Crystals that contain barium: search by band gap

This page follows a search among 14 crystals that contain barium for a band gap of 1.83 eV, within 0.10 eV. Each candidate gets its own PBEsol calculation in FLEUR MaX-R8.1. We relax the crystal structures with r2SCAN before these calculations.

Below, each candidate comes with its known mean atomic mass.

| candidate | structure | mean atomic mass (u) |
|---|---|---|
| BaWO3 | cubic perovskite | 73.83 |
| BaAl2AuGe | I4mm | 92.18 |
| BaSrTi2O6 | Fm-3m | 41.67 |
| Ba2TiPbO6 | P4/mmm | 62.57 |
| BaCaZrTiO6 | F-43m | 41.25 |
| Ba2ScSnO6 | Fm-3m | 53.43 |
| BaCu2Se2 | I4/mmm | 84.47 |
| Ba2TiSiO6 | Fm-3m | 44.66 |
| BaSr2O3 | Cmcm | 60.09 |
| Ba2SiGeO6 | Fm-3m | 47.14 |
| BaO | P6_3/mmc | 76.66 |
| BaCu2As2 | I4/mmm | 82.85 |
| BaRh2As2 | I4/mmm | 98.60 |
| BaZn2As2 | I4/mmm | 83.59 |

We choose candidates using a trend from earlier results for crystals that contain barium: where the mean atomic mass is higher, the band gap is mostly smaller.

We begin with BaCu2As2 and obtain a band gap of 0.00 eV. Too low, so we pick Ba2SiGeO6, with a lower mean atomic mass of 47.14 u, and get 0.18 eV. The value falls short, and BaCaZrTiO6 (mean atomic mass 41.25 u, which is lower) comes next, giving 2.38 eV. Fitting a straight line to the last two results gives about 42.72 u for the mean atomic mass. The closest candidate left is BaSrTi2O6 (41.67 u), which yields 1.79 eV. The search therefore ends with this crystal as the one we are looking for.